### Crystals that contain arsenic screened by formation energy

Goal: a formation energy of -0.182 eV/atom, with a tolerance of 0.009 eV/atom. Candidates: 11 crystals that contain arsenic. Method: BLYP+D3(BJ) in SIESTA 5.4.2, one crystal per run. Candidates and their volume per atom, from earlier calculations:

| candidate | volume per atom (Å³) |
|---|---|
| AlInSbAs (Pmm2) | 28.720 |
| Al2In2BiSbAs2 (Pmm2) | 29.474 |
| In3SbAs2 (Cmc2_1) | 31.136 |
| AlGa3TlAs5 (R3m) | 24.713 |
| AlInBiAs (Pmm2) | 30.205 |
| In3As2P (Cmc2_1) | 28.150 |
| Mg3As2 (P-3m1) | 20.180 |
| AlIn3AsP3 (Aem2) | 25.235 |
| In6SbAs4P (Cm) | 29.642 |
| Al2In6SbAsP6 (Cm) | 25.950 |
| BeSnAs2 (R3m) | 22.128 |

Among crystals that contain arsenic, those with a larger volume per atom mostly have a higher formation energy, according to earlier results. The choice follows that.

A first run on Mg3As2 returns a formation energy of -0.774 eV/atom. To bring the value up, the next candidate has a larger volume per atom: In3SbAs2 (31.136 Å³). It returns -0.163 eV/atom. A straight line through the last two results puts the target at a volume per atom of about 30.795 Å³. Closest among those left is AlInBiAs (30.205 Å³), which gives -0.140 eV/atom. Against the tendency, AlInBiAs landed further from the target. Clearly volume per atom alone does not decide. To bring the value down, the next candidate has a smaller volume per atom: Al2In2BiSbAs2 (29.474 Å³). It returns -0.195 eV/atom. The last two points suggest, on a straight line, a volume per atom of about 29.647 Å³. With 29.642 Å³, In6SbAs4P is the closest remaining choice, giving -0.187 eV/atom. With this result, the crystal sought is identified.